The task is to find which of 12 crystals of three elements has a transverse speed of sound of 4.595 km/s, within 0.080 km/s. We calculate the transverse speed of sound one candidate at a time with SevenNet-l3i5+D3(BJ) in SevenNet 0.13.0. Each candidate's mean atomic mass is already known and appears below.

```
candidate     structure  mean atomic mass (u)
AlNO4            P3_221                 17.50
HfRhBi     half-Heusler                163.46
AgGaS2            I-42d                 60.43
TaNbN2             Imm2                 75.47
GePbO4             Cmmm                 57.30
Mg3ZnF8            Immm                 24.19
LiAsO3             R-3c                 25.97
CdHgS2             P3m1                 94.28
Na2GeO2      P2_12_12_1                 30.12
Li8GeO6             R-3                 14.94
NaBiO3             R-3c                 55.99
AlIn3O6              R3                 46.74
```

Earlier results show a trend within crystals of three elements. A higher mean atomic mass mostly comes with a lower transverse speed of sound, which points to the next candidate.

First, NaBiO3 yields 2.386 km/s.

Below target. Next comes Li8GeO6, with a lower mean atomic mass (14.94 u), and the result is 4.643 km/s.

That result matches the target within the tolerance, and this crystal is the one the search looks for.